For Nb (bcc), a density of states near the Fermi level of 1.42 states/eV per atom is wanted, within 0.01 states/eV per atom. The pressure that gives it is found from PBE calculations in FLEUR. A separate method, PBEsol, was used earlier to relax the structures. No settings other than 0, 5, 10 and 15 GPa can be used for the runs.

The starting point is 15 GPa. There, 1.38 states/eV per atom is found. Too low a value was returned by the first run. That run had been made at an extreme setting. For this reason the remaining candidates all lie on one side, and 5 GPa is taken next. The result is 1.45 states/eV per atom. The target is placed at about 9.3 GPa by a straight line through the last two runs. The run at 10 GPa, the nearest setting, gives 1.42 states/eV per atom. The target of 1.42 states/eV per atom is therefore reached within the tolerance. The search stops here.